Here the question is which of 10 crystals that contain tantalum reaches a density of states near the Fermi level of 0.56 states/eV per atom, within 0.01 states/eV per atom. The candidates are calculated with LDA in VASP, one at a time.

We begin with what is already known. Earlier calculations provide the volume per atom for every candidate, and these values are collected here.

```
candidate  structure  volume per atom (Å³)
ZrTaNbN3        Imm2                 10.74
Ti2TaAl3      P4/mmm                 15.58
Ta2NbGe6        C222                 15.54
Ta2W       CdI2 type                 16.58
TaAlCoIr        P4mm                 13.29
TaVGe         P4/nmm                 14.70
TaVN            P3m1                 11.62
Ta3CN2           R32                 10.69
Hf3TaC4        Pm-3m                 11.65
TaW2N3         P-6m2                 10.14
```

Earlier results for crystals that contain tantalum show that those with a larger volume per atom mostly have a higher density of states near the Fermi level, and this guides the choice of candidates. First we calculate Ta3CN2 and obtain 0.43 states/eV per atom. Below the target: a larger volume per atom is needed, and Hf3TaC4, at 11.65 Å³, gives 0.18 states/eV per atom. The result for Hf3TaC4 moved away from the target, against the rule of thumb. So the volume per atom is not all that counts. The search continues. As the value falls short of the target, a crystal with a larger volume per atom is chosen next. This is Ta2W, at 16.58 Å³, and the result is 0.91 states/eV per atom. A straight line through the last two results puts the target at a volume per atom of about 14.22 Å³. Of the remaining candidates, TaVGe comes nearest, with 14.70 Å³, and gives 0.56 states/eV per atom. This crystal therefore meets the target, and the search stops after four runs.